Searching among films with (100) faces for a given ionisation energy

The task is to find, among 12 films with (100) faces, a crystal whose ionisation energy is 6.5 eV to within 0.1 eV. Each candidate is calculated in turn with PBE, using GPAW. All calculations start from structures that were relaxed with PBEsol in a previous step.

Earlier calculations already give the band gap for each candidate, as listed in the following table.

| candidate | crystal structure | film | band gap (eV) |
|---|---|---|---|
| BaLiGaP2(100) | I-4m2 | 4.0 Å | 0.96 |
| TiO2(100) | Pbcn | 9.1 Å | 2.48 |
| GaInAs2(100) | Pmn2_1 | 8.3 Å | 1.15 |
| Al4GaP5(100) | I-4 | 8.6 Å | 0.69 |
| ScAlGa2O6(100) | – | 12 Å, Sc at the surface | 3.57 |
| AlGa2P3(100) | I-4m2 | 5.8 Å | 0.43 |
| GaInO3(100) | C2/m | 19.1 Å | 1.70 |
| Ga2InP3(100) | Imm2 | 7.9 Å | 1.29 |
| IrSbTe(100) | Pca2_1 | 16.0 Å | 0.25 |
| AlPO4(100) | I-4 | 7.6 Å | 3.72 |
| LiZnPS4(100) | I-4 | 8.6 Å | 2.71 |
| In2CuPS2(100) | I-4m2 | 8.0 Å | 0.33 |

Among films with (100) faces, earlier results show that the ionisation energy is mostly higher when the band gap is larger, which gives us a sensible order in which to test the candidates.

1. We start with BaLiGaP2(100), whose ionisation energy comes out as 3.5 eV.
2. That falls short of the target, so we move to AlPO4(100), which has a larger band gap of 3.72 eV. The calculation gives 8.1 eV.
3. A straight line through the last two results puts the target at a band gap of about 2.76 eV. Nearest remaining: LiZnPS4(100) (2.71 eV), which gives 6.0 eV.
4. Too low. A crystal with a larger band gap should bring us closer, so we try ScAlGa2O6(100) with 3.57 eV, which gives 6.5 eV.

That makes this crystal the one sought, and no further candidates need to be checked.